### Setting the strain normal to the plane of NaPO3 (R-3c): a search over biaxial strain in the (0001) plane

NaPO3 (R-3c): the biaxial strain in the (0001) plane is sought at which the strain normal to the plane equals 1.33 % within 0.20 %. Runs use r2SCAN in VASP. The available settings are limited to -3, -1.5, +1.5 and +3 %.

Starting at −3 %, the calculation gives 2.59 %.

The result so far is too high, and a crystal that is stretched in a plane usually gets thinner across it. This points to +1.5 %, which gives −1.16 %.

From a straight line through the two latest results, the target is expected near −1.5 %. At −1.5 %, the nearest setting available, the result is 1.25 %.

This meets the target of 1.33 % within tolerance, so no further runs are needed.

The following table lists each of the runs above in the order in which they were carried out.

```
strain (%),normal strain (%)
-3,2.59
1.5,-1.16
-1.5,1.25
```